**Which pressure brings the lattice parameter a of Fe2CoO4 (spinel) to its target value**

The question for this part of the work was at what pressure the lattice parameter a of Fe2CoO4 (spinel) comes to 7.86 Å, within 0.01 Å. We answered it with PBEsol calculations in GPAW. The calculations could only be carried out at 0, 5, 10 and 20 GPa, so the answer has to be read from these settings.

We began at 0 GPa and obtained 8.05 Å. The value obtained so far was too high, and since pressure usually shortens the lattice parameters, the search moved to 5 GPa, which gave 7.99 Å. A straight line through the last two runs reaches the target at about 15.8 GPa. The nearest available setting is 20 GPa, and the run there gave 7.86 Å. Since this is within the tolerance, the search was complete.